The biaxial strain in the (11-20) plane is sought at which TaNbN2 (P-3m1) has a volume per atom of 11.14 Å³ (tolerance 0.02 Å³). Runs are done with PET-OMat-S in UPET 0.3.1. The available settings are limited to -0.75, 0, +0.75 and +1.5 %, and no runs are possible in between.

Starting at 0 %, the result is 11.02 Å³. Status: the value is too low. It is known that stretching a crystal usually gives it more volume. Setting +1.5 % lies on the side this indicates, and its result is 11.24 Å³. A straight line through the two latest points meets the target near +0.82 %, so +0.75 % is chosen. Result: 11.13 Å³. This is within tolerance of the target, and the search ends.

Below is the complete list of runs, in the order in which they were performed.

```json
[
  {"strain (%)": 0, "volume per atom (Å³)": 11.02},
  {"strain (%)": 1.5, "volume per atom (Å³)": 11.24},
  {"strain (%)": 0.75, "volume per atom (Å³)": 11.13}
]
```